AlBiO3 (R3c): finding the biaxial strain in the (0001) plane for a given volume per atom

Question: at which biaxial strain in the (0001) plane does the volume per atom of AlBiO3 (R3c) reach 10.775 Å³, within 0.020 Å³? Calculations with r2SCAN+D4 in VASP answer it. The calculations can be done at -2.25, -1.5, -0.75 and 0 % and at no other setting.

First run: 0 %, giving 10.903 Å³.

Because stretching a crystal usually gives it more volume and the current value is too high, the next setting to try is -0.75 %. This yields 10.773 Å³.

This lies within the tolerance. The search ends.